Of 15 crystals of space group P-3m1 that contain hydrogen, which reaches a lattice parameter a of 5.36 Å (tolerance 0.08 Å)? Each candidate is calculated in turn with PET-OMat-S in UPET.

Candidates with their known mean atomic mass:

```
candidate     mean atomic mass (u)
BaGa2H2                       55.8
SrMg2CdH8                     21.4
SrMg2FeH8                     16.7
BaCaRe2H18                    25.8
Sr2H3I                        50.9
Sc2GaH9                       14.1
Na3As2PH18                    11.2
Y2GaH9                        21.4
NaLiMg2Pd2H6                  24.8
Ga2PbH2                       69.7
SrCaMg2H8                     15.4
Ba2NaLiPd2H6                  43.6
CaGa2H2                       36.3
Na3AsP2H18                     9.3
SrMg2SnH8                     21.9
```

The choice of candidate relies on earlier results for crystals of space group P-3m1 that contain hydrogen, in which a higher mean atomic mass mostly came with a smaller lattice parameter a.

1. Starting with Na3As2PH18, the lattice parameter a comes out as 6.50 Å.
2. Since the value is above the target, CaGa2H2 follows, with its higher mean atomic mass of 36.3 u. It gives 4.33 Å.
3. From a linear estimate the target lies at a mean atomic mass of about 24.4 u. NaLiMg2Pd2H6, with 24.8 u, comes nearest of those left and gives 5.00 Å.
4. Linear estimate from the last two results: mean atomic mass about 18.6 u. Closest remaining candidate SrMg2FeH8 (16.7 u) gives 4.48 Å.
5. Against the rule of thumb, SrMg2FeH8 lands further from the target. The mean atomic mass alone does not decide the result. A lower mean atomic mass should raise the result. Candidate Sc2GaH9 (14.1 u) gives 5.31 Å.

That matches the target within tolerance. The search ends with this crystal.